Finding the share of Hg replaced by Cd for a set maximum zone-centre vibration frequency in ZnHgTeSe (P3m1)

Here, PET-OMAD-S+D3(BJ) calculations in UPET 0.3.1 locate the share of Hg replaced by Cd that gives ZnHgTeSe (P3m1) a maximum zone-centre vibration frequency of 204.97 cm⁻¹ to within 0.10 cm⁻¹. Only the settings 0, 33.3, 66.7 and 100 % are available for this search.

The initial setting is 0 %, and the result is 188.50 cm⁻¹.

The opening run takes the outermost setting and falls short of the target. No setting lies further out, so the next candidate is 66.7 %. It gives 204.63 cm⁻¹.

Continuing the same way, the search tries 100 %, which yields 204.95 cm⁻¹.

With this result inside the tolerance, the search concludes after three runs.

The runs above are summarized in the next table, in the order in which they took place.

```
share replaced (%)  max. vibration at Γ (cm⁻¹)
0                                       188.50
66.7                                    204.63
100                                     204.95
```